## Thickness of a film with (11-20) faces required for a target minimum direct gap in ZnO (wurtzite)

At which thickness of a film with (11-20) faces does the minimum direct gap of ZnO (wurtzite) reach 2.860 eV, within 0.020 eV? Calculations with HSE06@PBE in GPAW answer this. All calculations use crystal structures relaxed previously with PBE. The available settings are limited to 4.9, 6.6, 8.2 and 9.9 Å.

At 4.9 Å, the first result is 3.264 eV.

With the extreme setting, the first result was too high. The search therefore continued on the one remaining side with 6.6 Å, which gave 3.099 eV.

The direction was correct, the step too short. A run at 8.2 Å gives 2.961 eV.

Continuing in the same direction, the next run at 9.9 Å gives 2.867 eV.

This meets the target of 2.860 eV within the tolerance, and the search stops after four runs.